Which of the crystals that contain antimony has the maximum zone-centre phonon frequency without LO shift we want

The task is to find, among 12 crystals that contain antimony, one with a maximum zone-centre phonon frequency without LO shift of 680.7 cm⁻¹, give or take 20.0 cm⁻¹. Candidates are calculated one by one with PBE in VASP. Here are the candidates alongside their volume per atom, as found in earlier calculations.

| candidate | volume per atom (Å³) |
|---|---|
| Ga3SbAsP (Imm2) | 24.67 |
| Cs3Sb2I9 (P-3m1) | 49.42 |
| Al3SbAsP (Imm2) | 24.64 |
| In3SbAsN (P3m1) | 26.77 |
| Sb4Te3S3 (C2/m) | 30.88 |
| Ca3SbAs (Pmm2) | 36.68 |
| Ga4SbAs2P (Pm) | 24.45 |
| GaBSbP (Pmm2) | 19.43 |
| Al2GaSb2As (Pm) | 27.88 |
| In3SbAsP (Cm) | 30.75 |
| ScSbO4 (Cmmm) | 12.27 |
| Al3Ga2Sb4As (Imm2) | 28.81 |

Looking at earlier results for crystals that contain antimony, a larger volume per atom generally comes with a lower maximum zone-centre phonon frequency without LO shift. This trend, limited to crystals that contain antimony, shapes the search.

For In3SbAsP, the first crystal calculated, the maximum zone-centre phonon frequency without LO shift is 288.1 cm⁻¹. The result falls short, pointing to a crystal with a smaller volume per atom. We take ScSbO4, at 12.27 Å³, and obtain 731.3 cm⁻¹. Too high, so we turn to a larger volume per atom, choosing GaBSbP (19.43 Å³), which gives 686.8 cm⁻¹. This crystal is the one the search set out to find.